## Selecting from crystals of space group P-4m2 that contain phosphorus by minimum optical phonon frequency

This section searches 9 crystals of space group P-4m2 that contain phosphorus for a minimum optical phonon frequency of 32.73 cm⁻¹, with a tolerance of 6.00 cm⁻¹. We compute the minimum optical phonon frequency of one candidate after another with r2SCAN in VASP.

The starting point is the bulk modulus of each candidate, which earlier calculations supply as follows.

```
candidate   bulk modulus (GPa)
In3AgP2Te2                  53
GaInP2                      77
Ga2PN                      127
GaBP2                      120
In3CuP2Te2                  58
In4Sb3P                     48
B2AsP                      156
In3AuP2Te2                  57
In2PN                       94
```

Within crystals of space group P-4m2 that contain phosphorus, a crystal with a higher bulk modulus mostly also has a higher minimum optical phonon frequency, according to earlier results. The choice of the next candidate rests on this.

The first candidate is In2PN, and its minimum optical phonon frequency comes out as 89.44 cm⁻¹. Too high a value calls for a lower bulk modulus. With 58 GPa, In3CuP2Te2 fits, and its calculation yields 50.00 cm⁻¹. Since the result exceeds the target, the next candidate has a lower bulk modulus. We take In4Sb3P (48 GPa) and find 33.81 cm⁻¹. Here the result agrees with the target of 32.73 cm⁻¹, which identifies this crystal as the one sought.